The question for Cd3TeC (Pmmm) is this: at which pressure does its density come to 6.897 g/cm³, within 0.020 g/cm³? Calculations with PBE in GPAW will tell us. The calculations, however, can be carried out only at 0, 1, 2 and 4 GPa, so any answer has to come from among these settings.

Our first run is made at 0 GPa and returns 6.772 g/cm³. We know that pressure raises the density. With the current value too low, this points us toward 1 GPa, and the run there gives 6.903 g/cm³. This meets the target of 6.897 g/cm³ within the tolerance, which brings the search to an end. To reach exactly 6.897 g/cm³, interpolation between the runs indicates a setting of about 0.95 GPa.